For ZrRe2 (P6_3/mmc), the share of Zr replaced by Ti is to be found at which the lattice parameter c equals 8.41 Å within 0.01 Å. To this end, a series of calculations is performed in CP2K 2026.2 with PBEsol. Runs were possible at 0, 25, 50, 75 and 100 % only, and the discussion below is confined to these settings.

Beginning at 100 %, the first run returns 8.34 Å. With the initial run placed at the end of the range and its result lying below the target, every remaining candidate setting lies on a single side. Of these, 50 % is taken next, and it gives 8.47 Å. Drawing a straight line through the two most recent results, the target would be met at approximately 73 %. The calculation is therefore made at 75 %, the nearest available setting, and gives 8.41 Å. The result agrees with the target of 8.41 Å to within the tolerance, so no further runs are required.

All calculations discussed in this section are summarised below in chronological order.

```
share replaced (%),c (Å)
100,8.34
50,8.47
75,8.41
```